### Dependence of the volume per atom of Ba2TiSnO6 (P4/mmm) on biaxial strain in the (001) plane

The aim is to find the biaxial strain in the (001) plane for which Ba2TiSnO6 (P4/mmm) has a volume per atom of 14.08 Å³, to within 0.04 Å³. Calculations with PBE, carried out in GPAW, serve this purpose. Results can be obtained at 0, +1.5, +3 and +4.5 %, and at no other settings.

An initial calculation at +4.5 % yields 14.67 Å³. It is known that stretching a crystal usually gives it more volume. As the value at this stage is too high, the search proceeds to +3 %, which gives 14.37 Å³. A linear estimate based on the last two results places the target near +1.6 %. The run is therefore made at +1.5 %, the closest available setting, and yields 14.08 Å³. This value lies within the tolerance, and the search concludes.